The pressure is varied until the mean nearest-neighbour distance of BaAl2SnO6 (R32), calculated with rigid-ion Morse in LAMMPS 22 Jul 2025, lies within 0.0005 Å of 1.9734 Å. The choice is limited to 0, 2.5, 5 and 7.5 GPa, since runs are possible only there.

A first run at 0 GPa yields 1.9800 Å. 5 GPa comes next and gives 1.9732 Å. It was chosen because the value so far is too high and pressure usually brings the atoms closer together. That is close enough to 1.9734 Å. The search needed two runs in all. Between the runs, exactly 1.9734 Å corresponds to about 4.85 GPa.